The density of crystals of space group P4/mmm: a screening

This search goes through 15 crystals of space group P4/mmm to find a density of 8.33 g/cm³, within 0.40 g/cm³. We calculate the density with r2SCAN in the unnamed code for one crystal at a time.

For every candidate, we already know the mean atomic mass, listed here:

| candidate | mean atomic mass (u) |
|---|---|
| K2TaVO6 | 41 |
| Al4CuIr5 | 113 |
| Al7Sn | 38 |
| Sr2RuPbO6 | 58 |
| HfTi3C4 | 46 |
| Ti5Ru4W | 83 |
| VCu2Ge | 63 |
| Pd4SiGe | 88 |
| CoAu | 128 |
| Mg2ZnCdS4 | 44 |
| TaVAl6 | 49 |
| CoNi3Si8 | 38 |
| FeNi | 57 |
| Li2TiNb | 39 |
| Mg5ZnSe6 | 55 |

Earlier results for crystals of space group P4/mmm guide the search. In these crystals, the density is mostly higher when the mean atomic mass is higher.

The search starts with HfTi3C4, whose density comes out as 7.12 g/cm³.

The value falls short, so the search moves to a higher mean atomic mass. Mg5ZnSe6, at 55 u, returns 4.52 g/cm³.

Mg5ZnSe6 does not follow the rule of thumb: its result lies further from the target, so more than the mean atomic mass matters. A higher mean atomic mass should raise the value, so we try Pd4SiGe (88 u) and find 9.17 g/cm³.

A linear estimate from the last two results points to a mean atomic mass near 82 u. The closest remaining candidate is Ti5Ru4W (83 u), which yields 9.33 g/cm³.

The value for Ti5Ru4W moves the wrong way. Clearly the mean atomic mass is not all that counts. Since the value is too high, we choose VCu2Ge, with a lower mean atomic mass of 63 u. The calculation gives 8.20 g/cm³.

The crystal thus fulfils the condition, and the search ends after five runs.